# Search among crystals that contain lanthanum for a crystal with a given elastic constant C12

Calculations with MACE-MPA-0 in MACE were run on one candidate at a time to find which of 15 crystals that contain lanthanum had an elastic constant C12 of 32.75 GPa, within 4.00 GPa. For each candidate, formation energy was available from earlier calculations and is shown here.

| candidate | formation energy (eV/atom) |
|---|---|
| LaYBe3As4 (P-6m2) | -0.57 |
| Li2LaSn (Heusler) | -0.49 |
| LaMgPO (R-3m) | -2.11 |
| LaCeCl6 (P-6) | -2.48 |
| LaB5C (P4mm) | -0.49 |
| La5YO9 (P3m1) | -3.59 |
| LaAsO4 (I4_1/amd) | -2.56 |
| La2MnAl8 (P4/mmm) | -0.28 |
| KLaZnH6 (P3m1) | -0.32 |
| LaLuO3 (P6_3/mmc) | -3.70 |
| La2AlBiO6 (R-3) | -2.84 |
| LaYGa2O6 (P4/mmm) | -2.68 |
| LaYTi2O6 (Fm-3m) | -3.23 |
| Na2LaNdO4 (I-4m2) | -2.81 |
| LaYCu2Te2O2 (P4mm) | -1.92 |

Earlier results for crystals that contain lanthanum showed that those with a higher formation energy mostly had a lower elastic constant C12. This guided the choice of candidates.

Starting with LaYCu2Te2O2, the result was 45.58 GPa. To bring the value down toward the target, LaYBe3As4 was taken next for its higher formation energy of -0.57 eV/atom. The result was 38.41 GPa. Since the last result exceeded the target, LaB5C was tried next, as its formation energy of -0.49 eV/atom was higher. It gave 102.86 GPa. With LaB5C, the value went the wrong way despite the rule of thumb, so formation energy was not the only factor. The search was continued. Since the last result exceeded the target, La2MnAl8 was tried next, as its formation energy of -0.28 eV/atom was higher. It gave 30.03 GPa. This crystal was accepted as the one sought, which ended the search.